## Choosing from crystals of two elements on the basis of basal-plane lattice thermal conductivity at 300 K

This entry seeks a crystal with a basal-plane lattice thermal conductivity at 300 K of 18.1 W/(m K), within 2.0 W/(m K), among 8 crystals of two elements. Each candidate is calculated in turn with rVV10, using VASP. The known mean atomic masses of the candidates are as follows.

```
candidate  structure  mean atomic mass (u)
WSe2          P6_3mc                113.93
WSe2        P6_3/mmc                113.93
MoSe2       P6_3/mmc                 84.63
MoS2        P6_3/mmc                 53.36
WS2         P6_3/mmc                 82.65
MoTe2       P6_3/mmc                117.05
MoSe2            R3m                 84.63
WTe2        P6_3/mmc                146.35
```

The choice is guided by earlier results for crystals of two elements, in which a higher mean atomic mass is mostly accompanied by a lower basal-plane lattice thermal conductivity at 300 K.

The first candidate is WSe2 (P6_3/mmc), with a basal-plane lattice thermal conductivity at 300 K of 44.2 W/(m K). The value lies above the target, so MoTe2, whose mean atomic mass of 117.05 u is higher, is calculated next, giving 19.4 W/(m K). That result is within the tolerance, and this crystal is therefore the one sought.